To locate the thickness of a film with (010) faces that brings the electron affinity of ZnCd3Te2Se2 (Cm) to 3.623 eV (tolerance 0.030 eV), we carried out a series of PBE calculations with Quantum ESPRESSO 7.5. Calculations are available only at the following settings: 4.4, 6.6, 8.9 and 11.1 Å.

The search started at 8.9 Å with a result of 4.082 eV. The result is too high. Because one run does not reveal the trend, a further calculation at 6.6 Å was carried out, giving 3.960 eV.

The last step went in the right direction but not far enough, so the next run was made further on, at 4.4 Å. It gives 3.609 eV. This agrees with the target of 3.623 eV within the tolerance, and the search ends after three runs.